We search 10 films that contain oxygen for an electron affinity of 3.1 eV, within 0.1 eV. One candidate is calculated at a time, with vdW-DF-C09 in SIESTA 5.4.2. Before these calculations, all structures had been relaxed with PBE. Earlier calculations give the band gap of every candidate. The values are listed below.

```
candidate       crystal structure    film  band gap (eV)
TiWO5(100)                 Pmn2_1   7.6 Å            2.1
BaFe2P2O8(100)                P-1   4.0 Å            0.7
ZrTiO4(001)                  P2/c   7.7 Å            2.4
ZrHfO4(100)                 I-4m2   4.0 Å            4.4
TaNO(001)                  P2_1/c  10.3 Å            1.8
LaTaO4(010)                Cmc2_1   7.5 Å            3.2
NaLuO2(001)              I4_1/amd   7.5 Å            3.1
ScInO3(100)                  C2/m  17.5 Å            1.9
CrAuO2(11-20)                R-3m   9.1 Å            0.2
SiGeO4(001)                  P2/c   9.3 Å            3.0
```

Earlier results for films that contain oxygen show that those with a larger band gap mostly have a smaller electron affinity. This guides the choice. First we calculate CrAuO2(11-20). The electron affinity is 4.2 eV. The result is above the target. Next is TaNO(001), whose band gap is larger, at 1.8 eV. It gives 5.1 eV. Against the rule of thumb, TaNO(001) moved away from the target. Other factors than band gap matter too. We go on. Since the value is too high, the next choice is ZrHfO4(100), with a larger band gap of 4.4 eV. Its result is 2.9 eV. Below the target, so we move to a smaller band gap. LaTaO4(010) has 3.2 eV and gives 3.1 eV. This is the one that was looked for. The search stops after four runs.